Our task is to locate the strain along [001] under uniaxial stress that brings the band gap of Ga5InN6 (Cm) to 1.418 eV, within 0.020 eV, by means of LDA calculations in SIESTA. Calculations are available only at the following settings: 0, +1, +2 and +3 %.

Starting at 0 %, we obtain 1.448 eV. The first run was made at the extreme setting, and the value obtained is too high. Only settings on one side remain, so +1 % is taken next. It gives 1.371 eV. The settings 0 % and +1 % are neighbours, and their results bracket the target of 1.418 eV. Neither result, however, lies within the tolerance. The closer of the two is 0 %, with 1.448 eV. A straight line between the two results reaches the target at about +0.4 %.